At which share of Pt replaced by Ni does Pt (fcc) attain a maximum atomic spin moment of 0.96 μB, within 0.01 μB? r2SCAN+rVV10 calculations in the unnamed plane-wave code address this. We considered exclusively the values 25, 50, 75 and 100 %.

Initially, at 100 %, the value is 0.80 μB.

With the first run at an extreme setting falling short of the target, the search continues only toward the remaining side. At 75 %, the value is 0.90 μB.

A straight line through the last two runs reaches the target near 60 %. The nearest available setting, 50 %, gives 0.96 μB.

This lies within the tolerance of the target, so the search ends after three runs.

Below, the runs appear in the order in which they were made.

```
share replaced (%)	max. spin moment of an atom (μB)
100	0.80
75	0.90
50	0.96
```